We want a crystal with a work function of 4.5 eV, within 0.1 eV, from a list of 13 films that contain germanium. Method: PBE, program: GPAW, one candidate per run.

The table below gives the mean nearest-neighbour distance of each candidate, taken from earlier calculations.

| candidate | crystal structure | film | mean nearest-neighbour distance (Å) |
|---|---|---|---|
| PtGe2(100) | Pnnm | 11.7 Å | 2.4824 |
| PdIrGe(100) | P4/nmm | 5.8 Å | 2.4825 |
| YAuGe(11-20) | P6_3mc | 6.7 Å | 2.7764 |
| CaGe2(11-20) | CdI2 type | 6.1 Å | 2.7795 |
| Ni2SiGe(110) | Pmm2 | 6.9 Å | 2.3556 |
| WGe2(100) | I4/mmm | 10.0 Å | 2.6653 |
| HfPtGe2(010) | Pmn2_1 | 11.7 Å | 2.6313 |
| GePb(110) | zinc blende | 6.8 Å | 2.7943 |
| Pd2SiGe(110) | P4/mmm | 4.3 Å | 2.5433 |
| LaCu2Ge2(100) | I4/mmm | 4.2 Å | 2.5699 |
| MnNi2Ge2(001) | Cmcm | 5.0 Å | 2.4092 |
| Ga2GeSn(100) | – | 11 Å, Ge at the surface | 2.7719 |
| PtIrGe2(010) | Pmc2_1 | 18.8 Å | 2.4743 |

Among films that contain germanium, a larger mean nearest-neighbour distance mostly goes with a smaller work function in earlier results. We use that to guide the choice. The first run is MnNi2Ge2(001), giving 4.9 eV. Too high, so we chose LaCu2Ge2(100), with a larger mean nearest-neighbour distance of 2.5699 Å. It gives 3.9 eV. Drawing a straight line through the two latest points suggests a mean nearest-neighbour distance near 2.4735 Å. So next is PtIrGe2(010) (2.4743 Å): 4.8 eV. The linear estimate points to a mean nearest-neighbour distance of about 2.5062 Å. Closest among the rest is PdIrGe(100), with 2.4825 Å. Result: 4.9 eV. That went the wrong way for PdIrGe(100). Mean nearest-neighbour distance clearly isn't the whole story, but the search goes on. Since the value exceeds the target, the next candidate is Pd2SiGe(110), whose mean nearest-neighbour distance is larger at 2.5433 Å. Its result is 4.6 eV. That settles it: this is the crystal we were looking for.